Finding the pressure at which Ni3Pd (Fm-3m) reaches a target lattice parameter a

Our aim is to find the pressure at which Ni3Pd (Fm-3m) has a lattice parameter a of 5.7296 Å, within 0.0040 Å. To this end we carry out a series of PBE calculations in GPAW. The only settings at which we can run the calculation are 0, 2.5, 5 and 7.5 GPa.

The first run, at 0 GPa, gives 5.8042 Å. We know that pressure usually shortens the lattice parameters. With the current value too high, this points us toward 2.5 GPa, and the run there gives 5.7782 Å. The straight line through the two most recent runs crosses the target at about 7.2 GPa. Taking the closest available setting, 7.5 GPa, we find 5.7311 Å. Since this is within the tolerance of the target, the search ends at this point.